Finding the biaxial strain in the (001) plane at which GaInTeS (Pm) attains a target density

The question here is at which biaxial strain in the (001) plane the density of GaInTeS (Pm) reaches 4.52 g/cm³, within 0.01 g/cm³. I answered it with PBE calculations in GPAW 26.7.0. Only a fixed set of settings could be run, namely 0, +0.8, +1.6 and +2.4 %.

The first run, at 0 %, gave 4.60 g/cm³. It is known that stretching a crystal usually lowers its density. Because the current value was too high, this pointed to +0.8 % as the next setting, and the run there gave 4.56 g/cm³. A straight line through the last two runs reaches the target at about +1.60 %. The nearest available setting is +1.6 %, and it gave 4.52 g/cm³. The result meets the target of 4.52 g/cm³ within the tolerance, which ended the search after three runs.